Tuning the volume per atom of Ni3SO6 (R3) through the biaxial strain in the (0001) plane

The question here is at which biaxial strain in the (0001) plane the volume per atom of Ni3SO6 (R3) comes to 9.63 Å³, to within 0.02 Å³. Calculations with PBE in the unnamed plane-wave code are used to find it. Keep in mind that runs are possible at -0.75, 0, +0.75 and +1.5 % and at no other settings.

The first run, at 0 %, gives 9.52 Å³. The result is too low. Physics helps with the next choice here: stretching a crystal usually gives it more volume. Following this, we move to +1.5 %, which gives 9.73 Å³.

A straight line through the last two runs reaches the target at about +0.79 %. The nearest setting available is +0.75 %, which gives 9.62 Å³. With this, the target of 9.63 Å³ is met within the tolerance, and we stop.